## Search for the biaxial strain in the (001) plane that gives CaF2 (fluorite) the wanted mean nearest-neighbour distance

The aim is to find the biaxial strain in the (001) plane at which CaF2 (fluorite) has a mean nearest-neighbour distance of 2.3170 Å (within 0.0020 Å), using PBEsol calculations carried out with GPAW 26.7.0. Only the settings -3, -2, -1 and 0 % were accessible in the calculations.

Starting at 0 %, the calculation yields 2.3492 Å. It is known that stretching a crystal usually moves its atoms apart. With the current value too high, -1 % is chosen next and yields 2.3381 Å. A straight line through the last two runs reaches the target at about -2.9 %. The nearest available setting is -3 %, which gives 2.3173 Å. That is close enough to 2.3170 Å, and the search concludes after three runs.